Among 11 crystals of four elements, I am looking for one with a volume per atom of 29.577 Å³, within 0.600 Å³. I calculate the volume per atom one candidate at a time with r2SCAN in VASP 6.6.1.

The mean atomic mass of each candidate is already known and is listed below.

| candidate | mean atomic mass (u) |
|---|---|
| AlIn4As3P2 (R3m) | 77.3 |
| Ga3InSb2As2 (Amm2) | 89.7 |
| Sc2CdSnO6 (P-6m2) | 41.7 |
| CrW2MoO12 (I4/mmm) | 44.2 |
| TiPbBi2O6 (R3) | 76.9 |
| Hf2Nb2CN3 (Pm) | 74.6 |
| MgCdHg8Se10 (P3m1) | 126.6 |
| Ba2FeMoO6 (Fm-3m) | 52.2 |
| Cd2SiH2O5 (Imm2) | 33.5 |
| Zn2AlAgSe4 (I-42m) | 72.7 |
| YSc2InN4 (Pmmm) | 43.7 |

Among crystals of four elements, earlier results show that a higher mean atomic mass mostly goes with a larger volume per atom. I let this guide which candidate to try.

First I calculated Zn2AlAgSe4, and the volume per atom is 23.637 Å³. Since the result is too low, I moved to Ga3InSb2As2, whose mean atomic mass is higher at 89.7 u. The result is 27.282 Å³. The value is too low. So the next pick is MgCdHg8Se10, whose mean atomic mass is higher, at 126.6 u. It gives 29.317 Å³. This crystal is the one that matches the target of 29.577 Å³, so the search is complete.